### A hunt through crystals of space group R-3m that contain selenium for a target density

The search is for one of 14 crystals of space group R-3m that contain selenium with a density of 8.46 g/cm³, give or take 0.10 g/cm³. Each candidate is calculated in turn with PET-MAD-S 1.6 in UPET.

What we already know is the mean atomic mass of each crystal:

| candidate | mean atomic mass (u) |
|---|---|
| AgBiSe2 | 118.7 |
| ScTlSe2 | 101.8 |
| LiSbSe2 | 71.7 |
| LuYSe2F2 | 76.6 |
| NaInSe2 | 73.9 |
| RbTe2Se6 | 90.5 |
| Bi2Se3 | 131.0 |
| Bi4Te2Se | 167.2 |
| Y4Te2Se | 98.5 |
| HgSnSe2 | 119.3 |
| GeSnSe2 | 87.3 |
| ZnPbSe2 | 107.6 |
| Ge2SeS | 64.1 |
| Bi4TeSe3 | 150.1 |

Earlier results for crystals of space group R-3m that contain selenium offer a useful guide: those with a higher mean atomic mass mostly have a higher density as well. First up is GeSnSe2, and its density is 5.83 g/cm³. The value lies below the target. A crystal with a higher mean atomic mass should help, so Bi4TeSe3 (150.1 u) is next, giving 8.47 g/cm³. This crystal fits the target of 8.46 g/cm³, and the search ends here.